The question is which biaxial strain in the (11-20) plane gives ZnCdO2 (R3m) a strain normal to the plane of -0.533 %, within 0.100 %. It was answered by calculations with PBE in VASP. Bear in mind that we can only look at -1, -0.5, +0.5 and +1 %, since those are the settings for which runs can be done here.

The first run, at -0.5 %, gives 0.573 %. The value so far is too high. Since a crystal that is stretched in a plane usually gets thinner across it, the next setting to try is +0.5 %, which gives -0.546 %. With -0.546 % at +0.5 %, the target of -0.533 % is met. In total the search used two runs. An interpolation between the runs puts the point where the value equals -0.533 % at about +0.488 %.